Using PET-OMat-S in UPET, we calculate the mean nearest-neighbour distance of candidates from a set of 11 crystals that contain yttrium, one at a time, until one lies within 0.0400 Å of 2.9278 Å.

For every candidate, the mean atomic mass is known beforehand and listed here.

```
candidate         structure  mean atomic mass (u)
YAlO3      cubic perovskite                  32.8
Y3AlInN5                 Cm                  47.9
Y2CN                   R-3m                  51.0
Y2Pd2BiSb               R3m                 120.2
BaYAs                I4/mmm                 100.4
YHf2Nb                 Pmm2                 134.7
Y5Ga2N7                 R3m                  48.7
YScN2                P4/mmm                  40.5
YScAl2N4                R3m                  30.5
LaYAl2Si2              Imm2                  56.3
Y2MnFeO6              Fm-3m                  38.5
```

Among crystals that contain yttrium, a higher mean atomic mass mostly goes with a larger mean nearest-neighbour distance, according to earlier results. That helps us decide which candidate to try. The search begins with LaYAl2Si2. Its mean nearest-neighbour distance is 2.6807 Å. Too low. We pick BaYAs, whose mean atomic mass is higher at 100.4 u, and obtain 2.9546 Å. This crystal meets the target of 2.9278 Å within the tolerance, so we stop after two runs.